For KOs2S6 (Fd-3m), we look for the pressure that brings the density of states near the Fermi level to 0.78 states/eV per atom, allowing a deviation of 0.01 states/eV per atom, and we do so by running r2SCAN calculations in GPAW. We should keep in mind that runs are possible only at 0, 2, 4 and 8 GPa.

Starting at 4 GPa, we obtain 0.74 states/eV per atom. Since the result is too low and one point does not reveal the direction, we try 2 GPa next and obtain 0.78 states/eV per atom. The result therefore lies close enough to the target of 0.78 states/eV per atom, and we stop after two runs.